The share of Mg replaced by Zn is sought at which MgCN2 (R-3m) has a volume per atom of 10.782 Å³, with a tolerance of 0.020 Å³. Calculations with PET-MAD-S 1.6 in UPET 0.3.1 decide the question. The set of permitted settings is restricted to 0, 33.3, 66.7 and 100 %.

A first calculation at 0 % returns 10.886 Å³.

An extreme setting was used first and gave a value above the target. The search is thus confined to the settings on the opposite side, of which 33.3 % is taken next. It yields 10.769 Å³.

The deviation from 10.782 Å³ is within the tolerance. The search is complete after two runs.

Linear interpolation between the runs places the exact value of 10.782 Å³ at about 29.6 %.